Using PBE in Quantum ESPRESSO, I searched for the biaxial strain in the (11-20) plane at which AlGaInN3 (P3m1) has a density of 6.693 g/cm³, to within 0.010 g/cm³. The available runs cover -1.5, -0.75, 0, +0.75 and +1.5 % and nothing in between.

I start at -0.75 % and get 6.840 g/cm³. With the value too high, I used what is known from physics: stretching a crystal usually lowers its density. That pointed me to +0.75 %, and the run gave 6.690 g/cm³.

That is close enough, so no further runs were needed. Between the runs, the interpolated setting for exactly 6.693 g/cm³ is about +0.720 %.